Worked exercise: from a list of 10 crystals of three elements, identify one with a minimum direct gap of 1.56 eV, give or take 0.07 eV. The calculations use PBE+D3 in SIESTA 5.4.2 and are done one by one. It should be borne in mind that the atomic positions and cell shapes come from a prior relaxation with LDA.

Each candidate's mean atomic mass is available in advance, and the values are set out below.

```
candidate  structure  mean atomic mass (u)
Zn8SeS7         P3m1                 51.65
NaLuS2          R-3m                 65.52
Al3Ga4As7         Cm                 63.16
Si3Ge3N8        Imm2                 29.59
Zn5Se2S3         R3m                 58.10
GaPO4         P3_121                 27.45
GaAl3As4         R3m                 56.29
Cd8SeS7         P3m1                 75.17
GaInO3           R-3                 46.51
Mg8SeS7         P3m1                 31.11
```

In earlier results for crystals of three elements, those with a higher mean atomic mass have mostly had a smaller minimum direct gap, so we choose candidates with this in mind.

The first candidate is GaInO3, whose minimum direct gap comes out at 2.12 eV.

The result is above the target. The next candidate should have a higher mean atomic mass, and GaAl3As4, at 56.29 u, gives 1.53 eV.

This is the crystal that meets the target of 1.56 eV, and we stop after two runs.